The question is which biaxial strain in the (100) plane brings the volume per atom of SnGeSiC (Cm) to 19.562 Å³, within 0.030 Å³. It is answered with PBE in VASP 6.6.1. Values are available at -0.75, 0, +0.75 and +1.5 %. Other settings have no entries.

Run 1 is at 0 %. The result is 19.341 Å³. The current value is too low. The next setting is +1.5 %, because stretching a crystal usually gives it more volume. The result is 19.775 Å³. By a straight line through the last two points, the target lies at about +0.76 %. Nearest setting: +0.75 %. Result: 19.558 Å³. That is within the tolerance. In total the search took three runs.